### The minimum direct gap of AlGa4InN6 (Cm) as a function of biaxial strain in the (010) plane

Using PBEsol in VASP, I searched for the biaxial strain in the (010) plane that brings the minimum direct gap of AlGa4InN6 (Cm) to 1.69 eV, within 0.02 eV. Runs can be done at -2, -1, 0, +1 and +2 % and at no other setting.

My first run was at 0 %. It gave 1.54 eV. The result lies below the target, but one run says nothing about the direction, so I added a run at -2 %. That gave 1.74 eV. The target is enclosed by the results at -2 % and 0 %, so the next run was at -1 %. That gave 1.69 eV. Since this lies within the tolerance, no further runs were needed. The search took three runs in total.